Selecting from crystals of space group Imm2 by longitudinal speed of sound

The target is a longitudinal speed of sound of 4.779 km/s within 0.200 km/s. Candidates are 14 crystals of space group Imm2, calculated successively with PET-OMat-S+D3(BJ) in UPET 0.3.1. From earlier calculations, the candidates have the following mean nearest-neighbour distances:

| candidate | mean nearest-neighbour distance (Å) |
|---|---|
| CsInP2S6 | 2.29 |
| AlGa4In2Sb7 | 2.70 |
| Hf3Si3N8 | 1.81 |
| Zr3Ge3N8 | 1.97 |
| In5AsP4 | 2.56 |
| AlGa4In2As7 | 2.50 |
| Zn2BeSe2S | 2.29 |
| YScInN3 | 2.29 |
| Zr3Si3N8 | 1.81 |
| ScAlGaN3 | 2.07 |
| Al2InP2N | 2.10 |
| Al5B2P7 | 2.17 |
| AgSi2P3 | 2.26 |
| Ga3SbAsP | 2.46 |

The choice is guided by earlier results for crystals of space group Imm2: those with a larger mean nearest-neighbour distance mostly have a lower longitudinal speed of sound.

For AlGa4In2As7, the first candidate, the longitudinal speed of sound is 4.564 km/s.

Too low. A smaller mean nearest-neighbour distance is needed, so Ga3SbAsP (mean nearest-neighbour distance 2.46 Å) is calculated, giving 4.684 km/s.

This is the crystal sought, found after two runs.